My aim was a crystal with a maximum gap near the Fermi level of 1.7 eV, within 0.1 eV, chosen from 13 indium-doped crystals. I calculated each candidate's maximum gap near the Fermi level in turn with PBE in the unnamed code.

I started from earlier calculations, which provide the distance to the site's neighbours of every candidate, as listed below.

| candidate | crystal structure | defect | mean distance to neighbours (Å) |
|---|---|---|---|
| Si4SnC5 | I-4m2 | In-doped, cell of 50 atoms | 2.18 |
| Mg3Zn2O5 | Immm | In-doped, cell of 50 atoms | 2.21 |
| Zn2SiGeAs4 | I-4 | In-doped, cell of 32 atoms | 2.62 |
| CdS | wurtzite | In-doped, cell of 36 atoms | 2.56 |
| CdSO4 | Pmn2_1 | In-doped, cell of 24 atoms | 2.46 |
| WS2 | – | In-doped, sheet, cell of 36 atoms | 2.61 |
| Ga2HgS4 | I-4 | In-doped, cell of 35 atoms | 2.58 |
| Mg2ZnCdTe4 | P1 | In-doped, cell of 32 atoms | 2.99 |
| Mg2SnO4 | Imma | In-doped, cell of 28 atoms | 2.18 |
| HfTiPb2O6 | P4mm | In-doped, cell of 30 atoms | 2.67 |
| TiMn2SnO6 | R3 | In-doped, cell of 40 atoms | 2.20 |
| Si3Ge3N8 | Cc | In-doped, cell of 28 atoms | 2.07 |
| Mg2ZnCdO4 | Amm2 | In-doped, cell of 32 atoms | 2.10 |

For indium-doped crystals, earlier results show a clear tendency: a larger distance to the site's neighbours mostly comes with a smaller maximum gap near the Fermi level. I let this guide the choice.

The first candidate is In-doped WS2, and its maximum gap near the Fermi level comes out as 0.8 eV.

The result is below the target, so I picked In-doped Mg3Zn2O5, whose distance to the site's neighbours is smaller at 2.21 Å. It gives 2.2 eV.

By a straight line through the last two points, the target should lie at a distance to the site's neighbours near 2.35 Å. I chose In-doped CdSO4 (2.46 Å) and got 1.7 eV.

So this is the crystal the search was meant to find.